Finding a target longitudinal speed of sound among crystals that contain iron

The question here was which of the 9 crystals that contain iron reaches a longitudinal speed of sound of 5.23 km/s to within 0.05 km/s. I used SevenNet-l3i5 in SevenNet 0.13.0 and calculated the candidates one after the other. The table below lists the mean nearest-neighbour distance of each candidate, taken from earlier calculations.

| candidate | structure | mean nearest-neighbour distance (Å) |
|---|---|---|
| Ba2SrCdFe2O6 | C2/m | 2.2240 |
| CdFe5O8 | F-43m | 2.0656 |
| Fe2Re | P6_3/mmc | 2.4334 |
| FeCoB2 | P2_1/m | 1.9505 |
| Fe2CoNi | Pmma | 2.4623 |
| Mn2FeSn | Ama2 | 2.5029 |
| Fe3Co4Ni | P-6m2 | 2.4908 |
| Fe7Ni | Fm-3m | 2.5417 |
| MnFe2Ni7Pd2 | Pmm2 | 2.5147 |

My choice was guided by a trend in earlier results for crystals that contain iron: those with a larger mean nearest-neighbour distance mostly have a lower longitudinal speed of sound.

The search started with Fe2CoNi, whose longitudinal speed of sound turned out to be 6.11 km/s. To bring the result down, I went to Fe7Ni, which has a larger mean nearest-neighbour distance (2.5417 Å). Its result was 5.05 km/s. The straight line through the two most recent results meets the target at a mean nearest-neighbour distance of about 2.5282 Å. The nearest candidate still left was MnFe2Ni7Pd2 (2.5147 Å), which gave 5.24 km/s. This crystal matches the target of 5.23 km/s within the tolerance, which ended my search.